# Finding the pressure that gives HfMoN2 (P-6m2) a chosen volume per atom

For HfMoN2 (P-6m2), the task is to find the pressure at which the volume per atom equals 10.318 Å³ to within 0.020 Å³. The runs below are PET-OMAD-S calculations done in UPET. The set of allowed settings is limited to 0, 5, 10 and 15 GPa.

The first run, at 0 GPa, gives 10.661 Å³.

We know that pressure lowers the volume per atom. With the current value too high, this points to 10 GPa as the next setting, which gives 10.318 Å³.

That is close enough to 10.318 Å³, and no further runs are needed.